Matching a wanted elastic constant C12 across crystals of three elements

Which of 10 crystals of three elements reaches an elastic constant C12 of 114.02 GPa, within 4.00 GPa? To answer this, the elastic constant C12 is computed with PET-MAD-S 1.6 in UPET for one candidate at a time. The following table gives the mean nearest-neighbour distance of the candidates, taken from calculations made earlier.

\begin{tabular}{lrr}
\hline
candidate & structure & mean nearest-neighbour distance (Å) \\
\hline
ZrSiN2 & P4/mmm & 2.233 \\
LiZrPb2 & P4/nmm & 2.922 \\
Sc3TiN4 & Pm-3m & 2.210 \\
Mg3GaC & Pm-3m & 2.366 \\
Zr2RuN & P6\_3/mmc & 2.416 \\
BaNaF3 & cubic perovskite & 2.275 \\
Ba2MgF6 & P-3m1 & 2.343 \\
Ga2TeSe2 & I4\_1md & 2.456 \\
HfSi4C5 & P3m1 & 1.913 \\
AlMo6Sn & Pm-3 & 2.527 \\
\hline
\end{tabular}

Since, among crystals of three elements, the elastic constant C12 has mostly been lower where the mean nearest-neighbour distance is larger, the workflow takes this into account when choosing the next candidate.

The first calculation, for Sc3TiN4, yields 104.29 GPa. Since the result lies below the target, a crystal with a smaller mean nearest-neighbour distance is taken next: HfSi4C5, at 1.913 Å, which gives 113.12 GPa. This crystal is therefore the one the search was looking for, and the search ends after two runs.